We are given 12 crystals that contain boron and wish to find one whose band gap lies within 0.200 eV of 1.859 eV. The band gap is computed for a single candidate at a time, with LAK in VASP.

For each candidate the mean nearest-neighbour distance has been calculated before, and the values are listed in the table.

```
candidate    structure  mean nearest-neighbour distance (Å)
BAs        zinc blende                                2.091
AlBN2              R3m                                1.649
SrSnB2O6           R-3                                1.566
AlBAsN            P3m1                                1.808
GaIn4BN6            P3                                1.892
Al2BAs3          I-4m2                                2.329
B6O               R-3m                                1.584
ZrNbB4          P6/mmm                                2.052
GaB2PN2           P3m1                                1.662
Al3BN4           P-43m                                1.748
In3BAs2P2         Pmm2                                2.349
MoB2            P6/mmm                                1.976
```

For crystals that contain boron, earlier results indicate that the band gap is mostly smaller where the mean nearest-neighbour distance is larger. We let this steer the search.

1. We begin with Al2BAs3, and its band gap is found to be 1.411 eV.
2. The result is below the target. The next candidate should have a smaller mean nearest-neighbour distance, and BAs, at 2.091 Å, gives 1.740 eV.

So this is the crystal we were seeking, and no further candidates need be examined.